For AlGaInP3 (P3m1), the aim is to locate the strain along [0001] under uniaxial stress at which the volume per atom equals 22.011 Å³ within 0.010 Å³. The runs below were done with PBEsol in VASP. Calculations for this entry are available only at 0, +0.8, +1.6 and +2.4 %.

The search begins at 0 %, where the result is 21.919 Å³. So far the result is too low. It is known that stretching a crystal usually gives it more volume, so +1.6 % is the natural next step, and it gives 22.115 Å³. A linear estimate from the last two results puts the target near +0.75 %, so the next run is at +0.8 %, the closest setting available, and gives 22.015 Å³. The answer is therefore +0.8 %, with a value of 22.015 Å³, reached in three runs.